## Screening of films with (100) faces for a target ionisation energy

The task was to find which of 12 films with (100) faces had an ionisation energy of 5.34 eV, within 0.06 eV. The ionisation energy was calculated with PBE in the unnamed code for one candidate at a time.

From earlier calculations, the mean nearest-neighbour distance of every candidate was already known. These values are listed below.

| candidate | crystal structure | film | mean nearest-neighbour distance (Å) |
|---|---|---|---|
| BaCdPF(100) | P4/nmm | 13.1 Å | 2.6150 |
| TiWO5(100) | Pmn2_1 | 9.5 Å | 1.7864 |
| VMnO4(100) | Pmn2_1 | 4.3 Å | 1.7478 |
| MgCd3HgTe5(100) | Imm2 | 9.4 Å | 2.8031 |
| Sr2ZrSnO6(100) | P4/mbm | 11.6 Å | 2.1341 |
| NaLuSeS(100) | I4_1md | 11.2 Å | 2.7066 |
| Zn2CdO3(100) | Cmc2_1 | 10.2 Å | 1.9822 |
| In2O3(100) | C2/m | 6.4 Å | 2.0919 |
| Mg2SnO4(100) | Pbam | 5.2 Å | 1.9681 |
| Al4GaP5(100) | Imm2 | 7.8 Å | 2.3482 |
| Mg5TeSe3S(100) | Imm2 | 6.4 Å | 2.5320 |
| SnSiO4(100) | I-4 | 10.5 Å | 1.7015 |

The choice was guided by earlier results for films with (100) faces, in which a larger mean nearest-neighbour distance was mostly found together with a lower ionisation energy.

1. For the first candidate, Sr2ZrSnO6(100), the ionisation energy was 5.94 eV.
2. This was too high, so a crystal with a larger mean nearest-neighbour distance was chosen next: Al4GaP5(100), whose mean nearest-neighbour distance was 2.3482 Å. It gave 5.70 eV.
3. From a straight line through the last two results, the target corresponded to a mean nearest-neighbour distance of about 2.6693 Å. Among the candidates left, NaLuSeS(100) was nearest at 2.7066 Å. Its result was 5.13 eV.
4. A linear estimate from the last two results placed the target at a mean nearest-neighbour distance of about 2.5746 Å. The nearest candidate left was BaCdPF(100) (2.6150 Å), which gave 3.66 eV.
5. With BaCdPF(100), the value moved away from the target instead of toward it. This showed that the mean nearest-neighbour distance alone did not decide the result, and the search was continued. Since the result was below the target, I moved to a smaller mean nearest-neighbour distance and took Mg5TeSe3S(100) (2.5320 Å). This gave 5.35 eV.

Since this was close enough to 5.34 eV, this crystal was the one looked for and the search ended after five runs.